We search for the pressure that brings the band gap of MgTiO3 (P4mm) to 2.511 eV. The tolerance is 0.008 eV. All runs use LDA in GPAW 26.7.0. Runs are possible only at 0, 5, 10 and 15 GPa.

First run: at 0 GPa, the value is 2.868 eV. The first run sat at the edge of the available settings. Its value came out too high. All remaining candidates lie on one side, and 10 GPa is next. It yields 2.527 eV.

The value moved toward the target but did not reach it. A run further on, at 15 GPa, gives 2.507 eV. The tolerance is met, so the search ends. It took three runs in total.